A search over crystals of two elements for a chosen value of minimum direct gap

Among 13 crystals of two elements, we look for one with a minimum direct gap of 4.218 eV, within 0.200 eV. The minimum direct gap is calculated with GAM in VASP for one candidate after another. For each candidate, the table lists the volume per atom from earlier calculations.

```
candidate    structure  volume per atom (Å³)
GeO2             I-42d                  16.7
YP5             P2_1/m                  20.6
WO3             P4/nmm                  14.7
SnO2             I-42d                  23.4
SiO2            P3_221                  13.0
Sc2S3             C2/m                  21.9
Sc2Se3            C2/m                  25.7
MgO2              Pa-3                   9.8
Sc2O3             C2/m                  12.5
Y2O3             P-3m1                  14.0
BeTe       zinc blende                  23.6
CO2              I-42d                   7.7
SbO2              C2/c                  13.5
```

For crystals of two elements, earlier results suggest that volume per atom and minimum direct gap mostly move in opposite directions. A candidate with a larger volume per atom is therefore likely to have a smaller minimum direct gap, and we choose accordingly.

Our first candidate, Sc2S3, has a minimum direct gap of 1.567 eV. Since we are below the target, we choose a crystal with a smaller volume per atom. WO3, at 14.7 Å³, gives 0.613 eV. Here the rule of thumb fails: the result for WO3 moved away from the target. The volume per atom alone does not fix the outcome, and we keep searching. We fall short of the target, so the next candidate is CO2, with a smaller volume per atom of 7.7 Å³. Its result is 8.459 eV. A linear estimate from the last two results points to a volume per atom of about 11.5 Å³. Of those left, Sc2O3 is nearest at 12.5 Å³. It gives 3.930 eV. We fall short of the target, so the next candidate is MgO2, with a smaller volume per atom of 9.8 Å³. Its result is 4.258 eV. This value is within the tolerance, so this crystal is the one we wanted.